Search over thickness of a film with (110) faces for a chosen mean nearest-neighbour distance of Cu (fcc)

Target: a mean nearest-neighbour distance of 2.433 Å for Cu (fcc), within 0.003 Å. Calculations with LDA in SIESTA search over thickness of a film with (110) faces. Only the settings 3.8, 8.8, 13.9 and 18.9 Å are available for runs.

A first calculation at 3.8 Å yields 2.401 Å.

The first run sat at the edge of the settings and fell short. Only one side is left to try. 8.8 Å comes next and yields 2.433 Å.

This is within tolerance of the target, 2.433 Å, and the search ends after two runs.